Biaxial strain in the (001) plane and the density of Ti2AlCu (Pmmm)

The task is to find the biaxial strain in the (001) plane at which Ti2AlCu (Pmmm) has a density of 5.06 g/cm³, to within 0.01 g/cm³. Calculations with r2SCAN, run in VASP 6.6.1, are used for this. Calculations are available only at the following settings: -1.5, 0, +1.5 and +3 %.

We begin at 0 %, which yields 5.15 g/cm³.

The value so far is too high. Since stretching a crystal usually lowers its density, the next setting is +1.5 %, which gives 5.06 g/cm³.

This meets the target of 5.06 g/cm³ within the tolerance. The search is complete.